We have 16 crystals that contain lutetium and want the one with a Young's modulus of 123 GPa, allowing 6 GPa. The Young's modulus is calculated with MACE-MPA-0+D3(BJ) in MACE for one candidate at a time.

For each candidate, the mean nearest-neighbour distance is known from earlier calculations, as shown in the table.

```
candidate,mean nearest-neighbour distance (Å)
LuAl2GaO6 (R3),1.918
LuYO3 (P2_1/m),2.216
LuYTa2O8 (P2),1.979
Ba3Lu2O6 (I4/mmm),2.271
LuGa3O6 (Cm),1.898
LaLuNb2O8 (C2),1.981
Lu2ScGaO6 (P-6m2),2.035
Lu2GaInSe6 (P-6m2),2.637
Lu3NbO7 (Cmmm),2.078
LaLuY2O6 (Pm),2.259
LuV2BiO8 (I-4),1.856
LuSc2AlO6 (P-6m2),2.008
LaLu5ScAlO12 (Cm),2.034
Lu3NbO7 (Pnma),2.075
LuAl2InO6 (Cm),1.847
LaLuSe3 (Pnma),2.782
```

To choose the next candidate, we use a trend seen in earlier results for crystals that contain lutetium: those with a larger mean nearest-neighbour distance mostly have a lower Young's modulus. For LuAl2InO6, our first candidate, the calculation gives 175 GPa. Too high. Next is Lu3NbO7 (Cmmm), whose mean nearest-neighbour distance is larger, at 2.078 Å. Its result is 235 GPa. Lu3NbO7 (Cmmm) does not follow the rule of thumb and moves us away from the target. The mean nearest-neighbour distance is only a rough guide, so we carry on. Since we are above the target, we move to a larger mean nearest-neighbour distance and try Lu2GaInSe6, with a mean nearest-neighbour distance of 2.637 Å. This gives 35 GPa. The value is too low, so we choose LuYO3, which has a smaller mean nearest-neighbour distance of 2.216 Å. The calculation gives 142 GPa. Drawing a straight line through the last two points, we expect the target at a mean nearest-neighbour distance of about 2.291 Å. We pick Ba3Lu2O6, whose mean nearest-neighbour distance of 2.271 Å is nearest, and get 91 GPa. That is too low, so the next candidate should have a smaller mean nearest-neighbour distance: LaLuY2O6, with 2.259 Å. It gives 126 GPa. The result is within the tolerance, and this crystal is the one the search was after.